Exercise: which of 13 films with (010) faces has an electron affinity of 4.73 eV, within 0.08 eV? The electron affinity is calculated with r2SCAN in VASP, one candidate at a time.

From earlier calculations, the candidates have the following values of band gap.

```
candidate        crystal structure    film  band gap (eV)
Al4GaSb5(010)                 Imm2  10.9 Å          0.807
AlGaAsP(010)                    Cm   5.9 Å          0.699
Al2PN(010)                      Cm  10.4 Å          2.881
Ga3AlN4(010)                    Cm   4.7 Å          1.796
ZnCdHgTe3(010)                Imm2   9.0 Å          1.457
Si2GeN4(010)                P2_1/m   7.4 Å          1.342
ZnCdO2(010)                     Cm   5.1 Å          1.360
CuPbAsO4(010)                  P-1  11.4 Å          2.300
Al5SbAs2P2(010)               Imm2   4.0 Å          1.636
HfSnO4(010)                   Pnc2   9.8 Å          2.942
YNbO4(010)                    C2/c   5.5 Å          4.555
MgPbS2(010)                   Pmmn  11.4 Å          1.887
B3SbAs2(010)                  Imm2  20.9 Å          0.156
```

Guide: in earlier results for films with (010) faces, the electron affinity is mostly smaller where the band gap is larger.

We start with CuPbAsO4(010): 3.38 eV.

This is too low, so a crystal with a smaller band gap comes next: B3SbAs2(010), with a band gap of 0.156 eV. It gives 4.66 eV.

The search ends here: this crystal is the one sought, after two runs.